I looked for the share of P replaced by As at which Y3ZnTlP4 (P-43m) has a maximum zone-centre vibration frequency of 230.7 cm⁻¹, within 20.0 cm⁻¹. The runs used PET-OMat-S in UPET 0.3.1. The calculations can only be done at 25, 50, 75 and 100 %, so those are the values to pick from.

The starting point was 75 %, which gave 278.6 cm⁻¹.

That was above the target, and one run can't show the direction. A second run at 100 % gave 202.0 cm⁻¹.

The search ends without a match. The target of 230.7 cm⁻¹ lies between the results for 75 % and 100 %, which are neighbouring settings. Both miss the tolerance. 100 % comes closest, with 202.0 cm⁻¹. A line between the two points gives about 91 %.